# Screening crystals that contain gallium for a chosen volume per atom

The task: find which of 11 crystals that contain gallium reaches a volume per atom of 12.65 Å³, within 0.70 Å³, calculating one candidate at a time with PBE in VASP 6.6.1. Each candidate comes with a known mean atomic mass, listed below.

```
candidate     structure  mean atomic mass (u)
GaSb3             Im-3m                 108.8
Ga2InP3          I4/mmm                  57.9
AlGaC4N4           Cmmm                  20.1
LiGaO4           P4/mmm                  23.4
Ga2H3             Fm-3m                  28.5
Ga2Cl3            P-3m1                  49.2
GaO         zinc blende                  42.9
Nb2Ga3C3          Pm-3m                  53.9
GaC            wurtzite                  40.9
Ga2H3             Pm-3m                  28.5
GaIn3Sb2N2         P4mm                  85.7
```

For crystals that contain gallium, earlier results link a higher mean atomic mass to a larger volume per atom in most cases, which guides the choice of candidate.

For LiGaO4, the first candidate, the volume per atom is 9.48 Å³. That is too low, so a crystal with a higher mean atomic mass comes next: GaC, with 40.9 u. It gives 12.94 Å³. Being close enough to 12.65 Å³, this crystal ends the search.